The goal is a band gap of 3.97 eV, to within 0.10 eV, among 14 crystals that contain oxygen. Candidates are calculated one after another with G0W0@r2SCAN in VASP. Relaxation of the structures had been done earlier, with HSE06.

Already available for every candidate is its mean atomic mass:

| candidate | mean atomic mass (u) |
|---|---|
| Na2InH4BrO4 (P4/nmm) | 25.73 |
| La2ScInO6 (C2/m) | 53.36 |
| BaSrScSbO6 (R3) | 48.77 |
| SrTiO3 (I4/mcm) | 36.70 |
| YSc2Cu3O6 (C2/m) | 38.79 |
| BaTi2PbO6 (Pmm2) | 53.63 |
| SrO2 (Cmcm) | 39.87 |
| Li8SnPbO8 (Amm2) | 28.30 |
| Ba2BiSbO6 (R-3) | 70.14 |
| Na2InH4O4F (P4/nmm) | 20.65 |
| Cd2SnO4 (Pbam) | 58.22 |
| Na2InH4ClO4 (P4/nmm) | 22.02 |
| Ca2HfTiO6 (P4/mmm) | 40.25 |
| MgGeO3 (Cmcm) | 28.99 |

The mean atomic mass serves as a guide here, since earlier results for crystals that contain oxygen show that a higher mean atomic mass mostly comes with a smaller band gap. The calculation for BaSrScSbO6, the first candidate, yields 6.17 eV. The value exceeds the target, so the next candidate has a higher mean atomic mass. Cd2SnO4, at 58.22 u, gives 1.72 eV. From the last two results, a linear estimate puts the target near a mean atomic mass of 53.44 u. The next candidate is therefore La2ScInO6, with 53.36 u. It gives 5.90 eV. A straight line through the last two results gives a target mean atomic mass of about 55.60 u. BaTi2PbO6, at 53.63 u, is the closest one left and yields 4.01 eV. The target is met by BaTi2PbO6, at 4.01 eV, found after four runs.